**Finding the biaxial strain in the (0001) plane that gives ScAlO3 (R3c) a chosen volume per atom**

We want to know at which biaxial strain in the (0001) plane the volume per atom of ScAlO3 (R3c) reaches 9.96 Å³, within 0.02 Å³. We answer this with PET-MAD-S 1.6 calculations in UPET. Runs are available at -1.6, -0.8, 0, +0.8 and +1.6 % and at no other settings.

The first run, at -0.8 %, gives 9.70 Å³. The value obtained so far is too low. Since stretching a crystal usually gives it more volume, the next run uses 0 %, which gives 9.80 Å³. At +1.6 %, the available setting closest to the linear estimate of +1.28 % from the last two runs, the result is 10.00 Å³. We next run at +0.8 %, which lies between 0 % and +1.6 %, since the target falls between their results. The outcome is 9.90 Å³. No setting reaches the target of 9.96 Å³. It lies between the results for the neighbouring settings +0.8 % and +1.6 %, but neither is within the tolerance. The closest is +1.6 %, with 10.00 Å³. A straight line between the two results would reach the target at about +1.28 %.